In this part I wanted to find out at which pressure the volume per atom of SiO2 (rutile) reaches 7.88 Å³, within 0.02 Å³. To answer this I ran calculations with PBE in VASP 6.6.1. Only 0, 3, 6, 9 and 12 GPa could be used as settings in my runs.

For a starting point I chose 0 GPa. This gave 8.05 Å³. Because pressure lowers the volume per atom, and my value was too high, I tried 3 GPa next and obtained 7.96 Å³.

Using the last two runs for a linear estimate, I expected the target at roughly 5.7 GPa. At 6 GPa, the closest setting I had, the result was 7.87 Å³. The result is within the tolerance, which ended the search after three runs.